We searched for the share of Cs replaced by K that gave Cs6InAs3 (P2_1/m) a lattice parameter b of 6.002 Å, within 0.030 Å. The calculations used PET-OMat-S in UPET. The answer had to come from runs at 0, 25, 75 and 100 %. Those were the only settings allowed.

At 100 %, the first run gave 5.890 Å. The first run had used the setting at one end of the range. Its result was too low. Only settings on one side were left. The next was 25 %. It gave 6.340 Å. We drew a straight line through the last two results. It hit the target near 81 %. We ran the closest setting, 75 %, and got 5.987 Å. That fell within the tolerance. No further run was needed.